To identify which of 16 crystals that contain carbon has an estimated Vickers hardness of 6.3 GPa within 0.3 GPa, we compute the estimated Vickers hardness of individual candidates sequentially with PET-OMAD-S in UPET 0.3.1.

Earlier calculations provide the bulk modulus for every candidate, as summarised in the following table.

```
candidate          bulk modulus (GPa)
Ge7C (Pmn2_1)                   77.66
Si4Ge4SnC (R3m)                 77.75
Ge5C (I-4m2)                    87.13
Si8GeC (Imm2)                   98.96
Si6GeC7 (R3m)                  208.04
Si3Ge3SnC (Pmm2)                84.82
Ge5C3 (P-43m)                  132.23
Si9GeC2 (Cm)                   107.27
GeSn2C (Pmn2_1)                 78.39
SnC (zinc blende)              128.02
Si2Ge2SnC (I-4m2)               90.11
SiGe2C (P-4m2)                 110.47
Si14GeC (P-42m)                 96.34
Si2GeSnC2 (I-4m2)              125.07
Si9C (Cm)                      101.14
Si13C (R3)                      98.39
```

As earlier results for crystals that contain carbon show, candidates whose bulk modulus is higher usually have an estimated Vickers hardness that is higher as well. The search is steered by this trend.

The search starts with Si14GeC, which gives 8.5 GPa.

This result is too high, so a crystal with a lower bulk modulus is chosen next: Si3Ge3SnC, with a bulk modulus of 84.82 GPa. It gives 6.5 GPa.

Its result meets the target of 6.3 GPa, so this is the crystal that was looked for.